### Searching films that contain phosphorus for a target electron affinity

Which of 9 films that contain phosphorus has an electron affinity of 2.9 eV, within 0.1 eV? The electron affinity is calculated with PBE in CP2K, one candidate at a time. The crystal structures had been relaxed with r2SCAN before these calculations. The following table lists the band gap of each candidate, taken from earlier calculations.

| candidate | crystal structure | film | band gap (eV) |
|---|---|---|---|
| LuPO4(110) | I4_1/amd | 7.2 Å | 4.5 |
| GaIn4P5(11-20) | R3m | 6.1 Å | 0.7 |
| AlP(10-10) | wurtzite | 13.4 Å | 1.8 |
| Sr3P4(010) | Fdd2 | 12.9 Å | 0.9 |
| Ga4SbAsP2(11-20) | R3m | 6.1 Å | 0.3 |
| Ag3PS4(100) | Pmn2_1 | 7.5 Å | 2.0 |
| OsP2(010) | Pnnm | 5.9 Å | 0.2 |
| Al3AsPN(11-20) | P3m1 | 3.7 Å | 1.7 |
| In2AsP(11-20) | R3m | 8.5 Å | 1.1 |

Since earlier results for films that contain phosphorus show that those with a larger band gap mostly have a smaller electron affinity, the band gap of each candidate offered a guide to where its electron affinity would lie.

For the first candidate, Al3AsPN(11-20), the calculated electron affinity is 4.0 eV.

This is too high, so a crystal with a larger band gap is next: LuPO4(110), whose band gap is 4.5 eV. It gives 2.9 eV.

This matches the target of 2.9 eV, so the search stops with this crystal.